Which of 14 crystals of the CsCl type comes to a density of 12.3 g/cm³, within 0.5 g/cm³? Calculations with PBE in VASP 6.6.1, made one candidate at a time, answer this.

The following table gives the known mean atomic mass for every candidate.

| candidate | mean atomic mass (u) |
|---|---|
| TmAu | 182.95 |
| HfIn | 146.66 |
| MgAl | 25.64 |
| MgTi | 36.09 |
| ZrCo | 75.08 |
| YHg | 144.75 |
| TiPt | 121.47 |
| InAg | 111.34 |
| AuW | 190.41 |
| HfMn | 116.71 |
| RuRe | 143.64 |
| LiHg | 103.77 |
| CuRh | 83.23 |
| NaI | 74.95 |

In earlier results for crystals of the CsCl type, those with a higher mean atomic mass mostly had a higher density. I relied on this when choosing the next candidate.

A first calculation for CuRh gave 10.5 g/cm³.

As the result was below the target, the next candidate needed a higher mean atomic mass. LiHg, with 103.77 u, gave 9.3 g/cm³.

LiHg did not follow the expected trend, and its result lies further from the target. Factors other than the mean atomic mass evidently play a part. To bring the value up, I chose RuRe, whose mean atomic mass is higher at 143.64 u. Its result was 16.2 g/cm³.

From the last two results, a linear estimate pointed to a mean atomic mass of about 121.10 u. Among the remaining candidates, TiPt was closest, with 121.47 u, and its result was 12.6 g/cm³.

This crystal is the one that was sought, and the search ended after four runs.